Runs with PBE in VASP 6.6.1 were made to find the biaxial strain in the (001) plane at which LiAg2 (cubic Laves) had an in-plane stress of -0.7 GPa, within 0.1 GPa. Calculations could be carried out only at -2, -1, +1 and +2 %.

The search began at +2 %, which gave 1.1 GPa. At this point the result was too high. It is known that more stretching needs more tensile stress. The search therefore moved to +1 %, which gave 0.6 GPa. A linear estimate from the last two runs put the target at about -1.6 %, so the next run was made at the nearest available setting, -2 %. It gave -1.5 GPa. A straight line through the last two runs reached the target at about -0.9 %. The nearest setting available was -1 %, which gave -0.7 GPa. With the result within the tolerance around the target of -0.7 GPa, the search was complete after four runs.

All runs were recorded in the following table in the sequence in which they were made.

```
strain (%)  in-plane stress (GPa)
2                             1.1
1                             0.6
-2                           -1.5
-1                           -0.7
```